## Adjusting the volume per atom of GaAs (zinc blende) by pressure

This section follows a search for the pressure at which the volume per atom of GaAs (zinc blende) equals 23.22 Å³ within 0.10 Å³, using GFN1-xTB in tblite. Runs exist for 0, 2, 4 and 6 GPa and for no other settings, so the question has to be answered on this grid.

Our first run is at 0 GPa. It gives 24.09 Å³. Our current result is too high. We know from physics that pressure lowers the volume per atom. This points to 4 GPa as the next setting, and the calculation gives 22.63 Å³. From a straight line through the two latest points, the target should lie near 2.4 GPa. The closest setting available, 2 GPa, yields 23.27 Å³. This is within the tolerance of the target, so the search ends here.